At what biaxial strain in the (10-10) plane does the volume per atom of SrTiO3 (R-3) reach 12.960 Å³, to within 0.040 Å³? This question is addressed here by calculations with r2SCAN in the unnamed plane-wave code. The set of settings at which calculations were possible is limited to -1.5, 0, +1.5 and +3 %.

Calculated at 0 %, the value is 13.223 Å³. The value obtained so far is too high. Since stretching a crystal usually gives it more volume, the next run uses -1.5 %, which gives 12.985 Å³. With this result inside the tolerance, the search is complete after two runs.